Tuning the effective hole mass of MoSe2 (P6_3/mmc) by biaxial strain in the (0001) plane

Calculations with LDA in Quantum ESPRESSO are used to find the biaxial strain in the (0001) plane at which the effective hole mass of MoSe2 (P6_3/mmc) comes to 0.81 mₑ, to within 0.01 mₑ. All calculations used structures that had previously been relaxed with PBE+D3(BJ). Calculations are available only at 0, +0.5, +1 and +1.5 %.

Initially, a run is made at 0 %. It returns 0.91 mₑ. A value that is too high at the very edge of the range leaves only one direction open. Accordingly, +0.5 % is tried next, with a result of 0.87 mₑ. The target has not yet been reached, although the last step went the right way. The next calculation is carried out beyond the previous setting, at +1 %, giving 0.84 mₑ. A straight line through the two most recent results suggests the target near +1.50 %. The closest available setting is at +1.5 %, and there the value is 0.81 mₑ. With this result inside the tolerance, the search is complete after four runs.